Screening crystals that contain tungsten by density

We search among 10 crystals that contain tungsten for one with a density of 6.8 g/cm³ within 0.4 g/cm³, computing one candidate at a time with MACE-MPA-0 in MACE. For each candidate we already know the mean atomic mass, given below:

```
candidate  structure  mean atomic mass (u)
TaW5Mo2           Pm                   162
Ta2W3N5           Cm                    98
TaW2N3         P-62m                    98
MnW             R-3m                   119
TiTaAl9W        Fmm2                    55
VWSi4           F222                    58
ZrW3Si5           Cm                    87
Co3Pt2W5      P4/mmm                   149
Al5CuWMo      P4/mmm                    60
Ta2Co9W         R-3m                    90
```

Earlier results indicate that, among crystals that contain tungsten, the density is mostly higher when the mean atomic mass is higher. We let this guide the search.

We start with ZrW3Si5. The calculation gives 9.6 g/cm³.

Too high. Next comes Al5CuWMo, with a lower mean atomic mass of 60 u. We obtain 6.9 g/cm³.

This crystal is the one the search looks for, and the search ends after two runs.